The aim is to find the pressure that brings the density of CaCuO2 (P4/mmm) to 5.5 g/cm³, to within 0.1 g/cm³. Each run is a calculation with PBEsol in VASP. Calculations are available only at 0, 5, 10 and 20 GPa.

The first run, at 0 GPa, gives 4.9 g/cm³.

So far the value is too low. It is known that pressure raises the density, and this points to 10 GPa as the next setting. The calculation there gives 5.2 g/cm³.

By a linear estimate from the last two runs, the target lies at about 20.0 GPa. The closest setting that can be used is 20 GPa, and it gives 5.5 g/cm³.

The result is within the tolerance, and with that the search is complete after three runs.